This part of the data set asks which of 13 crystals of space group I4/mmm that contain carbon has a density of states near the Fermi level of 0.80 states/eV per atom, within 0.03 states/eV per atom. The density of states near the Fermi level is calculated for one candidate at a time with SCAN in VASP 6.6.1. The crystal structures had been relaxed with PBEsol before these calculations were made. The following table shows the mean atomic mass of all candidates, known in advance.

| candidate | mean atomic mass (u) |
|---|---|
| HfTi2C3 | 51.7 |
| HfNb2CN2 | 67.4 |
| Zr4Sb4C | 96.0 |
| HfTi2CN2 | 52.4 |
| HfCr2CN2 | 53.8 |
| Zr4Bi4C | 134.8 |
| Zr2HfCN2 | 66.8 |
| Hf4Sb4C | 134.8 |
| Ti2VC3 | 30.5 |
| HfV2CN2 | 53.4 |
| ZrTi2C3 | 37.2 |
| HfMo2CN2 | 68.4 |
| Ti2VCN2 | 31.1 |

Within crystals of space group I4/mmm that contain carbon, previous results show a link between the two properties: a higher mean atomic mass mostly means a higher density of states near the Fermi level. The next candidate is chosen with this in mind.

ZrTi2C3 is calculated first, with a result of 0.12 states/eV per atom. To bring the result up, the search picks a crystal with a higher mean atomic mass: Zr4Bi4C (134.8 u). It gives 0.81 states/eV per atom. This crystal meets the target of 0.80 states/eV per atom, which ends the search.